For InBiSe3 (single layer), we seek the biaxial strain in its plane at which the minimum direct gap equals 1.42 eV within 0.01 eV, using PBE calculations in the unnamed code. For reference, the available settings are -1.6, -0.8, 0, +0.8 and +1.6 %, and no others.

The first run, at +1.6 %, gives 1.36 eV. Since the first run already used the outermost setting and fell short, only one side of the range is left to try. With 0 %, the value comes out at 1.48 eV. A linear estimate from the last two runs puts the target near +0.80 %. The closest setting that can be used is +0.8 %, and it gives 1.42 eV. That is close enough to the target of 1.42 eV, and the search stops here.